Among 12 crystals that contain sulfur, we seek one with a density of 3.343 g/cm³ (within 0.100 g/cm³). Candidates are calculated singly, with PET-MAD-S 1.6 in UPET 0.3.1, until one meets this.

The mean atomic mass of each candidate is known already. The values are these:

| candidate | mean atomic mass (u) |
|---|---|
| Na4Ag4Te2SeS (I4mm) | 74.1 |
| Li5PS4Cl2 (Amm2) | 22.1 |
| Pb3TeS2 (P-3m1) | 135.6 |
| MgHgS2 (P4/mmm) | 72.3 |
| KInCuS3 (Imm2) | 52.3 |
| CdGe3Te2S2 (P4/mmm) | 81.2 |
| TiS2 (P4_2/nmc) | 37.3 |
| BaSr3S4 (Pm-3m) | 66.1 |
| Zn6BeHgS8 (P3m1) | 53.6 |
| BeAu4S6 (R-3m) | 89.9 |
| MgPb2SeS2 (P3m1) | 97.0 |
| GaIn2S3 (Immm) | 65.9 |

Earlier results for crystals that contain sulfur show that those with a higher mean atomic mass mostly have a higher density. This guides the choice of the next candidate.

The search begins with MgHgS2, for which the calculation gives 6.091 g/cm³. The result is above the target. We therefore move to a lower mean atomic mass and take Li5PS4Cl2 (22.1 u), which gives 1.985 g/cm³. From the last two results, a straight line suggests a mean atomic mass of about 38.7 u. The remaining candidate closest to this is TiS2 (37.3 u), giving 3.297 g/cm³. That matches the target, 3.343 g/cm³, and the search ends here.